**Density of SrHfO3 (I4/mcm) as a function of biaxial strain in the (001) plane**

Calculations with PBEsol in the unnamed code determine the biaxial strain in the (001) plane at which the density of SrHfO3 (I4/mcm) comes to 7.812 g/cm³, within 0.010 g/cm³. Runs are available only at -2.25, -1.5, -0.75 and 0 %.

Starting at -1.5 % gives a value of 7.902 g/cm³. So far the value was too high. The next setting, 0 %, lies on the side indicated by the fact that stretching a crystal usually lowers its density. Its result was 7.725 g/cm³. A linear estimate points to roughly -0.74 %, so the next run is at the nearest setting, -0.75 %. It gives 7.813 g/cm³. This lies within the tolerance of the target, so the search ends.